The aim is to find, among 11 crystals of space group C2/m, a crystal whose density of states near the Fermi level is 0.364 states/eV per atom to within 0.050 states/eV per atom. Each candidate is calculated in turn with PBEsol using VASP. The geometries used here come from an earlier relaxation with LDA. The mean atomic mass, known beforehand for all candidates, is given in the table below.

\begin{tabular}{lr}
\hline
candidate & mean atomic mass (u) \\
\hline
TiNbAl6 & 37.83 \\
NbW2Mo3 & 124.74 \\
Ni6Pt & 78.18 \\
HfPbH6 & 48.97 \\
TaNbAl6 & 54.47 \\
Ti2FeS4 & 39.97 \\
Ni3Sn2Sb2 & 93.86 \\
Be3Cu & 22.65 \\
Hf2Ta3 & 179.97 \\
CoGe & 65.78 \\
WMoSi4 & 65.36 \\
\hline
\end{tabular}

In earlier results for crystals of space group C2/m, those with a higher mean atomic mass have mostly had a higher density of states near the Fermi level as well, and this guides the choice here.

The search begins with Hf2Ta3, for which the density of states near the Fermi level is 1.304 states/eV per atom. Being too high, this calls for a candidate with a mean atomic mass that is lower. Ni3Sn2Sb2, at 93.86 u, gives 0.396 states/eV per atom. This crystal fits the requirement, so no further candidates need to be checked.